The Debye temperature of crystals of space group P3m1 and the search for a wanted value

This section follows a search among 12 crystals of space group P3m1 for a Debye temperature of 159 K, within 20 K, in which the candidates are calculated one at a time with PET-MAD-S 1.6 in UPET 0.3.1.

The candidates are listed below together with their mean atomic mass, which is known already.

| candidate | mean atomic mass (u) |
|---|---|
| CdHg2S3 | 101.6 |
| AlGa5As2P4 | 54.1 |
| ScAl2InN4 | 33.7 |
| Na2InBr2Cl | 59.3 |
| K2Sn2SbP | 78.1 |
| MgZn2Te2Se | 81.5 |
| Si4GeC5 | 24.5 |
| InAuPd2Sn | 128.7 |
| MgSnN2 | 42.8 |
| TaNb2VN4 | 59.2 |
| HgCdTe2 | 142.1 |
| MgSnPbSe3 | 97.9 |

Earlier results for crystals of space group P3m1 show that those with a higher mean atomic mass mostly have a lower Debye temperature. This guides the choice among the candidates.

1. The search starts with InAuPd2Sn, and the result is 202 K.
2. To bring the result down, a crystal with a higher mean atomic mass is chosen, namely HgCdTe2 at 142.1 u, and it yields 147 K.

This is the crystal that was sought, and the search ends here.